Problem: find the strain along [110] under uniaxial stress for which the calculated volume per atom of Fe7Co (Im-3m) lies within 0.01 Å³ of 11.42 Å³. Method: PBE, in VASP 6.6.1. Only the following settings are available for runs: -3, -2, -1 and 0 %.

A first calculation at 0 % yields 11.47 Å³. At this stage the value is too high. Physics helps with the next step: stretching a crystal usually gives it more volume. We therefore choose −1 %, which gives 11.42 Å³. We have reached the target of 11.42 Å³ within the tolerance, which ends the search.